### A screen of crystals that contain gallium by band gap

Using WC in FLEUR MaX-R8.1, we calculate the band gap of 11 crystals that contain gallium one by one until one reaches 1.172 eV, within 0.060 eV. All structures were first relaxed with r2SCAN. Only then were the listed properties calculated, with a different method. The mean atomic mass of each candidate is already known and is listed in the table below.

| candidate | mean atomic mass (u) |
|---|---|
| Sc2Ga2InN5 (R3m) | 41.42 |
| Al2Ga2SbP3 (Pm) | 51.01 |
| Al2GaP3 (P3m1) | 36.10 |
| GaAl3N4 (P3m1) | 25.84 |
| Ga2InAs3 (Imm2) | 79.84 |
| GaS (rock salt) | 50.89 |
| Sc3Al3Ga2Ru (P-62m) | 50.70 |
| InGaZnO4 (R3m) | 44.85 |
| GaInN2 (R3m) | 53.14 |
| GaIn2 (P-62m) | 99.79 |
| Ga3Pd7 (C2/m) | 95.41 |

To choose among the candidates, we use what earlier results for crystals that contain gallium show: a higher mean atomic mass mostly comes with a smaller band gap. First calculated is GaS, and the result is 0.000 eV. That is too low, so the next candidate has a lower mean atomic mass: GaAl3N4, with 25.84 u. It gives 3.305 eV. The last two points, on a straight line, reach the target at a mean atomic mass near 42.01 u. The nearest candidate still untried is Sc2Ga2InN5 (41.42 u), which gives 1.486 eV. A linear estimate through the last two results gives a mean atomic mass of about 44.11 u. Next is InGaZnO4, with 44.85 u, the closest among the remaining candidates. The result is 1.200 eV. This is close enough to 1.172 eV, so this crystal is the answer to the search.